### Adjusting strain along [001] under uniaxial stress to reach a target density in YNbO4 (P2_1/c)

This search finds the strain along [001] under uniaxial stress that brings the density of YNbO4 (P2_1/c) to 5.234 g/cm³, with a tolerance of 0.004 g/cm³. All runs were done with PET-OMAD-S in UPET 0.3.1. Only the settings -2.4, -1.2, 0, +1.2 and +2.4 % can be used here, so any value in between has to be judged from these runs.

Starting at 0 %, we obtain 5.243 g/cm³. At this point the result is too high. It is known that stretching a crystal usually lowers its density. Following that, the next run uses +1.2 %, and the value there is 5.223 g/cm³. This search finds no acceptable setting. The results for the adjacent settings 0 % and +1.2 % lie on either side of 5.234 g/cm³, and both fall outside the tolerance. 0 % is closer, with 5.243 g/cm³. By linear interpolation, the target corresponds to roughly +0.5 %.